### Target volume per atom in crystals of three elements

The search looks among 14 crystals of three elements for one with a volume per atom of 17.77 Å³ ± 0.60 Å³. Candidates are calculated one by one with LDA in SIESTA. The mean atomic mass of each candidate is already known and listed below.

```
candidate	structure	mean atomic mass (u)
ZrTiC	R3m	50.4
KAgF3	P4/mmm	40.8
ReTeS	R3m	115.3
Ca3P2O8	R-3m	23.9
Al2SbAs	P3m1	62.7
CaMg2Bi2	P-3m1	101.3
YGa5N6	P-3m1	43.5
Li2RuSb2	Cmcm	71.7
InBN2	R3	38.4
W2Te3Se	Imm2	138.2
Ga3AsN2	I-4m2	52.0
SnPbO2	Pma2	89.5
Ga2HgSe4	I-4	93.7
Ca4As2O	I4/mmm	46.6
```

Among crystals of three elements, a higher mean atomic mass has mostly gone with a larger volume per atom in earlier results, and the search uses this as a guide.

Candidate 1, YGa5N6, yields 10.10 Å³. That is too low, so a crystal with a higher mean atomic mass comes next: SnPbO2, with a mean atomic mass of 89.5 u. It gives 17.46 Å³. With this result the crystal in question is found, after two runs.